We determine the biaxial strain in the (001) plane at which CaMoO4 (I4_1/a) has an in-plane stress of 1.525 GPa. The tolerance is 0.300 GPa. Calculations use PBEsol as implemented in VASP. Calculations are available only at -2, -1, +1 and +2 %.

Our first run uses -1 % and returns -1.826 GPa. The result to date is too low. The next step follows from the fact that more stretching needs more tensile stress. Setting +2 % gives 2.983 GPa. A linear estimate places the target near +1.1 %. The closest available setting is +1 %. The run gives 1.605 GPa. This is within the tolerance, so no further run is needed.